The task is to pick from 10 crystals of space group F-43m that contain gold one whose density of states near the Fermi level is 0.90 states/eV per atom, to within 0.03 states/eV per atom. I run PBE calculations in FLEUR MaX-R8.1 for one candidate after another. Before these calculations, I relaxed the crystal structures with PBEsol.

The mean atomic mass of each candidate is already known and listed below.

```
candidate	mean atomic mass (u)
Li2AuSn	82.39
Li2AuGe	70.87
LaCdCuAu	127.96
LaGdAu4	180.67
AgAu2Sn	155.13
MgAgAuSn	111.96
Li2AuSb	83.15
InCu2Au	109.72
MnInNiAu	106.36
NiCuAuSn	109.48
```

In earlier results for crystals of space group F-43m that contain gold, the density of states near the Fermi level is mostly higher when the mean atomic mass is higher. This tells me which candidate to try. I start with Li2AuGe, whose density of states near the Fermi level comes out as 0.26 states/eV per atom. Too low. I move to a higher mean atomic mass and choose LaCdCuAu (127.96 u), which gives 0.88 states/eV per atom. This crystal is the answer, and I need no further candidates.